Target for this search: a volume per atom of 16.777 Å³ for GaAgSO (Pmm2), within 0.030 Å³, set by choosing the biaxial strain in the (010) plane. The runs are done with PET-MAD-S 1.6 in UPET 0.3.1. We can run the calculations at -3.6, -2.4, -1.2 and 0 %, and at no other settings.

The search begins at 0 %, which gives 17.221 Å³.

The value so far is too high. Because stretching a crystal usually gives it more volume, the next run uses -2.4 %, which gives 16.778 Å³. The search is complete after two runs, since the value meets the tolerance.